I want the biaxial strain in the (001) plane at which Hf2Nb2Mo2C5 (Cm) has a volume per atom of 12.13 Å³, to within 0.03 Å³. The runs are r2SCAN calculations in VASP 6.6.1. The settings available to me are -1.6, -0.8, 0, +0.8 and +1.6 %, and no others.

First run at -1.6 %: 12.00 Å³.

Stretching a crystal usually gives it more volume. With the current value too low, that points me to -0.8 %, and the run there gives 12.13 Å³. This is close enough to 12.13 Å³, and the search ends.